### Ga2SbAs (Pmm2): finding the biaxial strain in the (100) plane that gives the wanted density

We want the density of Ga2SbAs (Pmm2) to be 5.260 g/cm³, give or take 0.020 g/cm³. The setting we change is the biaxial strain in the (100) plane. Each run is a PBE calculation in VASP. The calculations can be done at -2.4, -1.2, 0, +1.2 and +2.4 %. No other settings are available.

First run: at 0 %, we get 5.207 g/cm³. With the value too low, we look to what we know: stretching a crystal usually lowers its density. This points to −2.4 %, which gives 5.385 g/cm³. Draw a straight line through the last two results. It hits the target near −0.7 %. We run at −1.2 %, the closest setting we have, and get 5.298 g/cm³. Here the search ends without a match. Between the neighbouring settings −1.2 % and 0 %, the results bracket 5.260 g/cm³. Neither is close enough. The closer one is −1.2 %, at 5.298 g/cm³. A straight-line estimate puts the target at roughly −0.7 %.